We search 14 crystals of two elements for a Fermi velocity of 2.5 ×10⁵ m/s within 0.2 ×10⁵ m/s, calculating each candidate separately with BLYP in Quantum ESPRESSO. The calculations start from structures already relaxed with PBEsol.

The following table gives the known mean atomic mass for all candidates.

| candidate | mean atomic mass (u) |
|---|---|
| CuS (P4_2/mmc) | 47.80 |
| Fe2Ni (I4/mmm) | 56.79 |
| Ni3Cu (P-6m2) | 59.91 |
| LuS (NiAs type) | 103.52 |
| CuSe (P4_2/mmc) | 71.26 |
| CoRu (CsCl type) | 80.00 |
| MnNi (CsCl type) | 56.82 |
| FeCo (CsCl type) | 57.39 |
| FePt (P4/mmm) | 125.46 |
| VN (WC type) | 32.47 |
| AlAg (P-3m1) | 67.43 |
| CuRu3 (P-6m2) | 91.69 |
| CuO (P4_2/mmc) | 39.77 |
| TiS (NiAs type) | 39.96 |

For crystals of two elements, earlier results link a higher mean atomic mass to a higher Fermi velocity in most cases, and the choice of the next candidate follows this trend.

For AlAg, the first candidate, the calculation yields 8.9 ×10⁵ m/s.

To bring the value down, the next candidate is VN, with a lower mean atomic mass of 32.47 u. It gives 2.5 ×10⁵ m/s.

The result falls within the tolerance of the target, so this crystal is the one sought, found after two runs.